Using PBEsol in VASP, we searched for the biaxial strain in the (0001) plane that brings the strain normal to the plane of Cd5SeS4 (R3m) to 0.71 %, with a tolerance of 0.09 %. Only the settings -1, -0.5, +0.5 and +1 % were available for runs, and no values between them have been computed.

At -0.5 %, the first calculation returned 0.46 %. The value obtained so far was too low, and since a crystal that is stretched in a plane usually gets thinner across it, the search moved to -1 %, which gave 0.92 %. The settings -1 % and -0.5 % are neighbours, and the target of 0.71 % lies between their results, yet both miss it by more than the tolerance allows. The closest result came from -1 %, at 0.92 %, and a linear interpolation suggests the target would be reached at about -0.77 %.